Searching crystals that contain magnesium for a wanted volume per atom

We have 12 crystals that contain magnesium. We want one with a volume per atom of 27.5 Å³, give or take 0.7 Å³. Each candidate is calculated separately with PBEsol in VASP. Each candidate comes with a known mean atomic mass. The table shows these values.

| candidate | mean atomic mass (u) |
|---|---|
| MgZn8CdSe10 (P3m1) | 72.5 |
| Sr4Mg2P3Cl3 (C2/m) | 49.9 |
| YMg2PO2 (I4/mmm) | 33.4 |
| MgCd (WC type) | 68.4 |
| Mg2HfTiO6 (P4mm) | 37.1 |
| Mg3ZnSe2S2 (Fmm2) | 45.0 |
| Mg2BrCl3 (P-6m2) | 39.1 |
| SrMgMn2O5 (Pmmm) | 33.5 |
| MgSiO3 (Cmcm) | 20.1 |
| MgZn3SeS3 (P3m1) | 49.4 |
| MgHgSe2 (P-4m2) | 95.7 |
| CaMgAsI (Pmm2) | 66.6 |

For crystals that contain magnesium, a higher mean atomic mass mostly goes with a larger volume per atom. That is what earlier results show. So it guides which candidate we pick.

The first candidate is MgCd. Its volume per atom comes out at 21.0 Å³.

The value is below the target. Next comes a crystal with a higher mean atomic mass: MgHgSe2, at 95.7 u. Its result is 27.5 Å³.

That is close enough to the target. This crystal is the one, and it took two runs to find.